Sheets that contain platinum: search for a crystal with the required electron affinity

Which of 8 sheets that contain platinum has an electron affinity of 5.216 eV, within 0.020 eV? Candidates were calculated one at a time using LDA in GPAW. All calculations used structures previously relaxed at the rev-vdW-DF2 level. Earlier calculations had given the following values of band gap for the candidates.

| candidate | form | band gap (eV) |
|---|---|---|
| PtSn3Se8 | single layer | 0.832 |
| PtS2 | 4 layers | 0.456 |
| PtSeS | 2 layers | 0.485 |
| PtSnS4 | single layer | 1.091 |
| MnPtS4 | single layer | 0.356 |
| PtSnP2Se6 | 2 layers | 0.756 |
| PtSnSe2S2 | 2 layers | 0.613 |
| PtSe2 | single layer | 1.251 |

Earlier results for sheets that contain platinum showed that those with a larger band gap mostly had a smaller electron affinity. This trend was used to choose the next candidate.

1. The first candidate was PtSnSe2S2, with an electron affinity of 5.039 eV.
2. To bring the value up, a smaller band gap was needed. PtS2, at 0.456 eV, was calculated and returned 5.228 eV.

The requirement was met, and no further crystals were examined.